We have 9 crystals that contain nitrogen. We want one with a minimum direct gap of 1.337 eV, give or take 0.100 eV. Each candidate is calculated in turn, using PBE+D3 in VASP. All structures had already been relaxed with PBEsol. The calculations here used those structures.

Below is the known mean atomic mass of each candidate.

```
candidate  structure  mean atomic mass (u)
Sn3N4         P6_3/m                    59
ZnSiN2          R-3m                    30
Ge2SiN4       P2_1/m                    33
Zn2NCl        Pna2_1                    45
GaAlN2          P3m1                    31
Si3N4          I-43d                    20
Si2GeN4       P2_1/m                    26
Si3N4           P31c                    20
AlGa5N6         P3m1                    38
```

For crystals that contain nitrogen, past results show a trend. When the mean atomic mass is higher, the minimum direct gap is mostly smaller. We let this guide the search.

We start with Si3N4 (I-43d). The result is 4.274 eV.

Since the value exceeds the target, the next candidate should have a higher mean atomic mass. This is Zn2NCl, at 45 u, which yields 2.174 eV.

Draw a straight line through the last two results. It puts the target at a mean atomic mass of about 55 u. Of the candidates left, Sn3N4 comes nearest, at 59 u. It gives 0.152 eV.

So far, nothing fits. Our rule, applied to the results, narrows the mean atomic mass to the range from 45 u to 59 u. We have no untried crystal in that range. The best we found was Zn2NCl, at 2.174 eV.